The question addressed here is at which strain along [0001] under uniaxial stress the volume per atom of AlFeBi2O6 (R3) comes to 11.978 Å³ within 0.020 Å³. Calculations with WC in SIESTA provide the answer. Calculations are available only at the settings -3, -1.5, 0, +1.5 and +3 %.

A first calculation at 0 % yields 11.730 Å³. It is known that stretching a crystal usually gives it more volume. As the result so far is too low, the search moves to +1.5 %, where the value is 11.852 Å³.

Following a straight line through the two latest results leads to about +3.0 %. The nearest setting, +3 %, produces 11.971 Å³. The result therefore matches the target of 11.978 Å³ within the tolerance, and no further runs are needed.